This record follows a search through 17 crystals of three elements for a minimum direct gap of 1.9 eV, within 0.1 eV. Each candidate is calculated in turn with WC, using Quantum ESPRESSO. All crystal structures were first relaxed with r2SCAN, and the calculations were then done on those structures.

The following table lists the known mean atomic mass of each candidate.

| candidate | structure | mean atomic mass (u) |
|---|---|---|
| Ga3As2P | I-4m2 | 65.0 |
| ScGaO3 | R-3c | 32.5 |
| BaTiS3 | P3m1 | 56.3 |
| AlBAs2 | P3m1 | 46.9 |
| CdSnP2 | I-42d | 73.3 |
| CaLa2S4 | I-42d | 63.7 |
| ScInN2 | P4/mmm | 46.9 |
| Li4PH | I4_1/a | 10.0 |
| NaBiO3 | R3c | 56.0 |
| Sc5Al3N8 | P-6m2 | 26.1 |
| Sc2Ti2O7 | C2/m | 27.1 |
| NbBiO4 | Cmmm | 61.0 |
| Zr3HfSe8 | P-4m2 | 90.3 |
| Na3BrCl2 | I4/mmm | 36.6 |
| Al3Ga5N8 | P3m1 | 33.9 |
| Ba2CdN2 | I4/mmm | 83.0 |
| CdPb2S3 | Immm | 103.8 |

We rely on a trend seen in earlier results for crystals of three elements. Those with a higher mean atomic mass mostly have a smaller minimum direct gap. The search begins with ScInN2, and the result is 0.7 eV. Since the value falls short of the target, Sc5Al3N8 was taken next because of its lower mean atomic mass of 26.1 u. The result is 1.9 eV. That matches the target of 1.9 eV, so this crystal is the one sought.